For 11 point defects in crystals that contain carbon I look for a defect formation energy of 3.21 eV, allowing 0.10 eV. The defect formation energy is calculated in GPAW with r2SCAN, one candidate after another. For each candidate, the table gives its maximum shift of a host atom from earlier calculations.

| candidate | crystal structure | defect | max. shift of a host atom (Å) |
|---|---|---|---|
| MgGeCS | Pmm2 | S-on-Ge antisite, cell of 32 atoms | 0.4 |
| Si6GeC5 | Pmm2 | Ge-on-C antisite (site 3 of 3), cell of 48 atoms | 0.3 |
| Si5SnC6 | P31m | C-on-Si antisite (site 2 of 2), cell of 36 atoms | 0.2 |
| Ge3C | R3m | C-on-Ge antisite (next to 3 C), cell of 28 atoms | 0.5 |
| SnC | P6_3mc | Cu interstitial, cell of 33 atoms | 0.1 |
| Si4Ge5Sn2C | Cm | Ge interstitial, cell of 25 atoms | 0.5 |
| LiC | Immm | Li vacancy, cell of 31 atoms | 0.2 |
| GeSiC2 | P-4m2 | C vacancy (next to 4 Si), cell of 31 atoms | 0.1 |
| Si4GeC3 | Amm2 | Si vacancy (next to 3 C), cell of 31 atoms | 1.8 |
| SiC | P6_3mc | Si interstitial, cell of 49 atoms | 0.2 |
| Si2C3 | I-4m2 | C vacancy (site 4 of 4), cell of 49 atoms | 0.2 |

In earlier results for point defects in crystals that contain carbon, crystals with a larger maximum shift of a host atom mostly had a lower defect formation energy. I rely on this when picking the next candidate.

I start with the C-on-Ge antisite in Ge3C and obtain 2.60 eV. The result stays under the target, so the next candidate should have a smaller maximum shift of a host atom. For the S-on-Ge antisite in MgGeCS, with 0.4 Å, I get 1.89 eV. This goes against the rule: the S-on-Ge antisite in MgGeCS lies further from the target than before. So maximum shift of a host atom alone does not settle the matter, and I continue. To bring the value up I take the C-on-Si antisite in Si5SnC6, whose maximum shift of a host atom of 0.2 Å is smaller. It yields 3.56 eV. To bring the value down I take the Ge-on-C antisite in Si6GeC5, whose maximum shift of a host atom of 0.3 Å is larger. It yields 3.24 eV. This crystal meets the target of 3.21 eV, so the search ends here.